**Finding the biaxial strain in the (001) plane at which Mg3BN3 (P4/mmm) reaches a target minimum direct gap**

We determine at what biaxial strain in the (001) plane the minimum direct gap of Mg3BN3 (P4/mmm) comes to 1.321 eV within a tolerance of 0.020 eV. The calculations are carried out with TPSSh in VASP. As a preliminary step, the crystal structures had been relaxed with r2SCAN, and these structures were then used unchanged. Within the present set of calculations, the setting can take only the values -2, -1, 0, +1 and +2 %, and values in between are not accessible.

The search opens with a run at 0 %, which gives 1.124 eV.

The first value is below the target, and to learn which direction to take, we perform a second run at -2 %, where the result is 1.319 eV.

The result therefore agrees with the target of 1.321 eV within the tolerance, and no further runs are needed.